Among 10 crystals that contain manganese, we look for a mean nearest-neighbour distance of 2.49 Å. Anything within 0.04 Å will do. The mean nearest-neighbour distance comes from PBEsol calculations in GPAW 26.7.0, done for one candidate after another. Below is the known mean atomic mass of each candidate.

| candidate | mean atomic mass (u) |
|---|---|
| MnCdBi2 (P4/nmm) | 146.3 |
| NbMnAs2 (P-3m1) | 74.4 |
| Mn2B (I4/mcm) | 40.2 |
| Cs3MnBr5 (I4/mcm) | 94.8 |
| MnFe2Ni5Pt2 (P4mm) | 85.0 |
| MnHgTeSe (P3m1) | 115.5 |
| MnFeB2 (Pmc2_1) | 33.1 |
| MnSi (CsCl type) | 41.5 |
| MnAlIn2O6 (P-6m2) | 40.8 |
| MnAg3 (Pmm2) | 94.6 |

In earlier results for crystals that contain manganese, mean atomic mass and mean nearest-neighbour distance mostly rise together. So we pick candidates by their mean atomic mass. The first candidate is MnHgTeSe. Its mean nearest-neighbour distance comes out at 2.63 Å. Above the target, so the next candidate should have a lower mean atomic mass. Cs3MnBr5, at 94.8 u, gives 2.97 Å. Against expectation, Cs3MnBr5 moved us away from the target. The mean atomic mass does not settle everything. We continue the search. Since the value exceeds the target, the next candidate should have a lower mean atomic mass. This is MnAlIn2O6, at 40.8 u, which yields 1.96 Å. Draw a straight line through the last two results. It puts the target at a mean atomic mass of about 69.1 u. Of the candidates left, NbMnAs2 comes nearest, at 74.4 u. It gives 2.47 Å. We have found the crystal we were looking for. The search is over.